### Matching a required product of resistivity and mean free path within a set of crystals of two elements

The task is to find which of 14 crystals of two elements has a product of resistivity and mean free path of 31.7 ×10⁻¹⁶ Ω m², within 0.9 ×10⁻¹⁶ Ω m². The product of resistivity and mean free path is calculated with PBE+D3(BJ) in VASP 6.6.1, one candidate at a time. For each candidate, the volume per atom is already known from previous calculations, and the table below gathers them.

```
candidate  structure  volume per atom (Å³)
TaSe2           R-3m                 21.48
TiTe2      CdI2 type                 25.12
MgAg       CsCl type                 17.45
ScCl            R-3m                 22.78
Ca2P            R-3m                 32.75
LaI2          I4/mmm                 34.73
LuH2        fluorite                 10.23
TaS2            R-3m                 18.76
TaTe2           R-3m                 25.86
LaH2        fluorite                 14.60
TaO2            R-3m                 12.43
AlCu          P4/mmm                 12.87
LuAu       CsCl type                 21.28
VS2              R3m                 16.21
```

Among crystals of two elements, a larger volume per atom has mostly gone together with a larger product of resistivity and mean free path in earlier results, and the search makes use of this.

First we calculate TaTe2, which gives 14.7 ×10⁻¹⁶ Ω m². This is too low, so the next candidate should have a larger volume per atom: LaI2, with a volume per atom of 34.73 Å³. It gives 37.5 ×10⁻¹⁶ Ω m². Joining the last two results by a straight line, we expect the target at a volume per atom of about 32.47 Å³. Among those left, Ca2P (32.75 Å³) is nearest and gives 31.7 ×10⁻¹⁶ Ω m². Since the result is within the tolerance, the search has found its crystal.